### Picking one of the crystals that contain tin by its mean nearest-neighbour distance

We look for a crystal with a mean nearest-neighbour distance of 2.938 Å, within 0.040 Å. There are 11 crystals that contain tin to choose from. Each candidate is calculated on its own, with r2SCAN in VASP.

Each candidate has a known mean atomic mass. You find it in the following table.

```
candidate,mean atomic mass (u)
WMoSn2O10 (Pm),48.4
NiSnN2 (P3m1),51.4
MgSiSnO5 (Amm2),31.4
Ag12Sn3Sb (Fmm2),110.8
Zn2SiSnAs4 (I-4),72.2
Sn2Sb2O7 (Fd-3m),53.9
InCuSnO4 (Pmc2_1),51.6
Si2GeSnO8 (P-1),31.3
SiGe5Sn2 (R3m),78.6
AuSn2Bi2 (C222),170.5
Cs4SnPb3Br12 (Im-3m),111.5
```

Among crystals that contain tin, the mean nearest-neighbour distance is mostly larger where the mean atomic mass is higher. This is known from earlier results. We choose candidates with it in mind.

We start with WMoSn2O10. Its mean nearest-neighbour distance comes out as 1.846 Å.

This falls short. We try AuSn2Bi2, with a higher mean atomic mass of 170.5 u. It gives 2.953 Å.

This value is close enough to 2.938 Å. We have found our crystal.